At what thickness of a film with (11-20) faces does the band gap of ZnBeO2 (P3m1) come to 2.62 eV, within 0.01 eV? Calculations with PBE in VASP answer this. The available settings are limited to 4.5, 5.9, 7.4 and 8.9 Å.

We start at 7.4 Å and get 2.44 eV. Too low so far. To see which way the value moves, we make a second run at 5.9 Å, which gives 2.54 eV. Still short of the target, though closer. Going further, to 4.5 Å, we obtain 2.62 eV. The result is close enough to the target, so we are done after three runs.